Our task is to find the biaxial strain in the (0001) plane for which the maximum zone-centre phonon frequency without LO shift of MoS2 (P6_3/mmc) comes to 485 cm⁻¹, allowing a deviation of 1 cm⁻¹. The calculations are done with r2SCAN+rVV10 in VASP 6.6.1. The calculations can only be run at the following settings: -3, -2, -1 and 0 %.

We begin at -2 % and obtain 482 cm⁻¹. The value is too low so far. Since one result says nothing about the direction, we try a second setting, -3 %, and obtain 485 cm⁻¹. The result at -3 %, 485 cm⁻¹, is within the tolerance, so we stop here.